# Selecting from crystals of space group P2_1/c by formation energy

Aim of this series: pick out, from 9 crystals of space group P2_1/c, a crystal with a formation energy of −2.03 eV/atom within 0.10 eV/atom, calculating one candidate at a time with PBEsol in GPAW. Candidates, with their mean atomic mass already known:

```
candidate,mean atomic mass (u)
AgP2,56.6
TiO2,26.6
Zn3P2O8,29.7
RbHSO4,26.1
SrSnO2,59.6
CuTe2I,111.4
WMoC,97.3
Sr2HfNbO6,54.3
LiScTe4,93.7
```

For crystals of space group P2_1/c, earlier results showed mean atomic mass and formation energy rising together: where the mean atomic mass was higher, the formation energy was mostly higher as well. The candidates were chosen accordingly.

Started with LiScTe4, which gave −0.71 eV/atom.

Result too high. Moved to a lower mean atomic mass with SrSnO2 (59.6 u): −2.09 eV/atom.

That matched the target of −2.03 eV/atom within the tolerance, and the search among crystals stopped here.